# Finding the biaxial strain in the (0001) plane that gives BiTeCl (P6_3mc) a chosen band gap

For BiTeCl (P6_3mc), we want the biaxial strain in the (0001) plane that gives a band gap of 1.81 eV within 0.02 eV. Calculations with HSE06@PBE in GPAW settle this. All calculations start from structures relaxed with PBE+D3(BJ). Only the settings -1, 0, +1 and +2 % are available for runs.

Our first run is at 0 %. It yields 1.70 eV.
The value is below the target. Since one run gives no direction, we try +1 % next, which gives 1.60 eV.
A straight line through the last two runs reaches the target at about -1.1 %. The nearest available setting is -1 %, which gives 1.80 eV.
The result lies within the tolerance, and the search is done after three runs.

The runs described above are listed here in the sequence in which they were done.

| strain (%) | band gap (eV) |
|---|---|
| 0 | 1.70 |
| 1 | 1.60 |
| -1 | 1.80 |